The aim is to find the pressure for which CrMo3CN3 (Pm) has a density of 8.68 g/cm³, to within 0.01 g/cm³. Calculations with PBEsol, carried out in Quantum ESPRESSO, serve this purpose. For this purpose, computations are limited to the values 0, 1.5, 3 and 6 GPa.

The starting point is 6 GPa, which gives 8.78 g/cm³. It is known that pressure raises the density. As the value at this stage is too high, the search proceeds to 1.5 GPa, which gives 8.68 g/cm³. This value lies within the tolerance, and the search concludes.